Which of these 10 crystals that contain cobalt has a volume per atom of 25.4 Å³, within 0.1 Å³? We calculate the volume per atom for one candidate at a time, using MACE-MPA-0 in MACE 0.3.16. We already have the mean atomic mass for all candidates, as listed here:

| candidate | structure | mean atomic mass (u) |
|---|---|---|
| MnFeCoNi2 | Pc | 57.42 |
| Co4Ni8PdPt | P2/m | 71.91 |
| Co3NiCu4 | C2 | 61.21 |
| Fe2CoNi2 | I4/mmm | 57.60 |
| CoNiPd2Ge2 | P-6m2 | 79.29 |
| NbCo2 | P6_3/mmc | 70.26 |
| Co2Pt | CdI2 type | 104.32 |
| La2MnCoSn2 | P-4m2 | 104.85 |
| TaMnAlCo | F-43m | 80.45 |
| Mn2AlCo | F-43m | 48.95 |

Earlier results tell us something useful about crystals that contain cobalt: when the mean atomic mass is higher, the volume per atom is mostly larger as well. This guides which candidate we pick. Our first candidate, Co3NiCu4, gives 11.4 Å³. To bring the value up, we go to a crystal with a higher mean atomic mass: La2MnCoSn2, at 104.85 u. This gives 25.4 Å³. We have found our crystal, so the search is finished.